I wanted the biaxial strain in the (10-10) plane at which Co3NiSi8 (R-3m) has a volume per atom of 12.6 Å³, to within 0.1 Å³. To find it, I ran PBE in VASP 6.6.1. Runs are possible at -2, -1, 0, +1 and +2 % and at no other settings.

Starting at 0 %, I get 12.9 Å³. The result so far is too high. Since stretching a crystal usually gives it more volume, I moved to -1 %, which gives 12.8 Å³. From a linear estimate over the last two runs, the target should be near -3.0 %. The nearest setting I can use is -2 %: 12.6 Å³. This meets the target of 12.6 Å³ within the tolerance, and I stopped after three runs.